This search looks for the share of Cd replaced by Mg at which Cd4Te2SeS (Pmm2) has a band gap of 1.709 eV, within 0.070 eV. Each run uses PBEsol in VASP 6.6.1. Runs are available only at 0, 25, 50, 75 and 100 %.

Run one is at 25 % and gives 0.743 eV. This is too low. One run does not show which way to go, so a second run is made at 0 %. It gives 0.412 eV. A straight line through the last two runs reaches the target at about 98 %. The nearest available setting is 100 %. It gives 1.713 eV. This is within the tolerance of the target, so the search stops.